Which of the crystals of four elements has the wanted maximum zone-centre phonon frequency without LO shift

Which of 12 crystals of four elements has a maximum zone-centre phonon frequency without LO shift of 634 cm⁻¹, within 20 cm⁻¹? We calculate the maximum zone-centre phonon frequency without LO shift for one candidate at a time with PET-MAD-S 1.6 in UPET.

Earlier calculations give the volume per atom of each candidate:

| candidate | structure | volume per atom (Å³) |
|---|---|---|
| AlIn2As2P | Cm | 25.536 |
| In3AuSb2Te2 | P-4m2 | 34.114 |
| Mg2Cd2HgS5 | R3m | 24.456 |
| SrLaAuSi3 | Amm2 | 22.985 |
| HfTi2CN2 | Immm | 10.526 |
| Ta5Ge3PbC3 | P3m1 | 18.010 |
| Li2PbSbP | P4mm | 23.436 |
| NbWMoSi6 | Fmm2 | 13.672 |
| Ga2Sb3AsP4 | R3m | 28.624 |
| Ba4Bi2PN | Amm2 | 35.533 |
| AlGaIn2N4 | P2_1 | 13.022 |
| GaInCdO4 | R3m | 12.722 |

Among crystals of four elements, those with a larger volume per atom mostly have a lower maximum zone-centre phonon frequency without LO shift, according to earlier results. The search follows this.

Starting with HfTi2CN2, we obtain 679 cm⁻¹. Since the value is too high, the next candidate has a larger volume per atom. That is GaInCdO4, with 12.722 Å³. Its result is 623 cm⁻¹. This is the crystal we looked for.